A wanted effective hole mass among crystals that contain zirconium

The aim is to find, among 10 crystals that contain zirconium, one with an effective hole mass of 0.370 mₑ, to within 0.020 mₑ. Candidates are calculated one after another with PBE+D3(BJ), using GPAW.

The band gap of each candidate is known from earlier calculations:

| candidate | band gap (eV) |
|---|---|
| ZrHfS4 (C2/m) | 0.721 |
| ZrHf2SeS5 (Cm) | 0.672 |
| BaZrI2O2 (P4mm) | 1.002 |
| Zr2Hf2Se3S5 (Cm) | 0.420 |
| ZrS2 (CdI2 type) | 0.635 |
| ZrHf3S8 (C2/m) | 0.765 |
| ZrHfSeS3 (Pm) | 0.563 |
| ZrSn2Se2S4 (P3m1) | 0.512 |
| ZrHf2Se4S2 (Cm) | 0.385 |
| ZrSb2H2O6 (P-3m1) | 3.124 |

For crystals that contain zirconium, earlier results suggest that band gap and effective hole mass rise together: a larger band gap usually means a larger effective hole mass. This is how the candidates are chosen.

1. The first candidate is ZrHfSeS3, with an effective hole mass of 0.601 mₑ.
2. Too high, so a smaller band gap is wanted next. ZrHf2Se4S2, with 0.385 eV, gives 0.274 mₑ.
3. From the last two results, a straight line meets the target at a band gap of roughly 0.437 eV. Among those left, Zr2Hf2Se3S5 is nearest with 0.420 eV, and its result is 0.328 mₑ.
4. That is below the target, so the next candidate has a larger band gap: ZrSn2Se2S4, at 0.512 eV. It gives 0.362 mₑ.

That matches the target 0.370 mₑ within the tolerance, and the search ends after four runs.